## Finding the pressure that gives InAlSb2 (R3m) a chosen minimum direct gap

We look for the pressure at which the minimum direct gap of InAlSb2 (R3m) reaches 0.241 eV within 0.010 eV, and answer this with PBE calculations in CP2K. Calculations are possible at 0, 0.5, 1, 1.5 and 2 GPa and at no intermediate or further settings.

The first run, at 2 GPa, gives 0.436 eV. A first result above the target at the outermost setting leaves only one direction open. The search therefore turns to 1 GPa and finds 0.309 eV. Drawing a straight line through the last two results, we expect the target at about 0.46 GPa. The nearest setting, 0.5 GPa, yields 0.241 eV. This lies within the tolerance of the target, so the search ends.

The table below lists every run described above in the order in which it was made.

```
pressure (GPa),minimum direct gap (eV)
2,0.436
1,0.309
0.5,0.241
```